Finding the biaxial strain in the (100) plane at which Al3GaO6 (Cm) reaches a given mean nearest-neighbour distance

The task is to determine at which biaxial strain in the (100) plane the mean nearest-neighbour distance of Al3GaO6 (Cm) comes to 1.788 Å within 0.001 Å. Each run is a PET-MAD-S 1.6 calculation in UPET. The setting cannot be varied freely here, because results can be obtained at -2, -1, 0, +1 and +2 % and at no other values.

The first run, at 0 %, gives 1.796 Å. At this stage the value is too high. It is known that stretching a crystal usually moves its atoms apart, and so the setting −1 % should bring the value closer to the target. The run gives 1.788 Å. At −1 % we obtain 1.788 Å, within the tolerance of the target, and the search is complete after two runs.